Strain along [0001] under uniaxial stress needed for a chosen band gap in Si3N4 (P6_3/m)

At which strain along [0001] under uniaxial stress does the band gap of Si3N4 (P6_3/m) reach 3.838 eV, within 0.040 eV? Calculations with PBEsol in VASP are used to find out. The available settings are limited to -1, 0, +1 and +2 %.

First up is 0 %, giving 4.174 eV.
Since the result is above the target and one run cannot show the way, the next run is at +2 %. It comes out at 3.740 eV.
The results at 0 % and +2 % bracket the target. A run at +1 %, between them, gives 3.955 eV.
None of the available settings works. Results for +1 % and +2 % lie on either side of 3.838 eV, and there is no setting in between. Of the two, +2 % is closer at 3.740 eV, and a straight-line estimate reaches 3.838 eV at about +1.5 %.